This search looked for the biaxial strain in the (0001) plane at which TiCo6Mo (P-6m2) had a mean nearest-neighbour distance of 2.391 Å, within 0.004 Å. All runs used PBEsol in GPAW. Only the settings -3, -2, -1 and 0 % were accessible to the calculations.

We started at -3 %, which gave 2.379 Å. The next setting followed from physics: stretching a crystal usually moves its atoms apart. As the value was too low, we ran -2 %, which gave 2.401 Å. We found no available setting that gave 2.391 Å within the tolerance. The target fell between the results of the adjacent settings -3 % and -2 %, with -2 % the closer at 2.401 Å. A linear estimate put the crossing near -2.5 %.